**Matching a target formation energy within crystals that contain phosphorus**

We search 12 crystals that contain phosphorus for a formation energy of −0.172 eV/atom within 0.030 eV/atom, computing one candidate at a time with SevenNet-l3i5 in SevenNet. The table below lists the volume per atom of each candidate, taken from earlier calculations.

```
candidate          volume per atom (Å³)
AlGaSbP (R3m)                      25.4
Nb4BPO2 (P-3m1)                    12.4
Mg2PI (R3m)                        29.9
AlGaIn3P3N2 (Cm)                   19.0
Ga4AsP3 (Amm2)                     21.4
Ga2In4As5P (Cm)                    27.1
Al2Ga5InP8 (I-4)                   21.5
LaCo2P2 (I4/mmm)                   16.0
In6Sb3AsP2 (Pmm2)                  31.9
GaIn5SbAs4P (Cm)                   29.2
GaIn3Sb2P2 (R3m)                   29.8
Ga4Sb3P (P-43m)                    27.0
```

Earlier results for crystals that contain phosphorus show that a larger volume per atom mostly goes with a higher formation energy. We use this to choose the next candidate. For AlGaSbP, the first candidate, you obtain −0.236 eV/atom. Too low, so you choose Ga4Sb3P, whose volume per atom is larger at 27.0 Å³. The calculation gives −0.164 eV/atom. That matches the target of −0.172 eV/atom, and the search ends after two runs.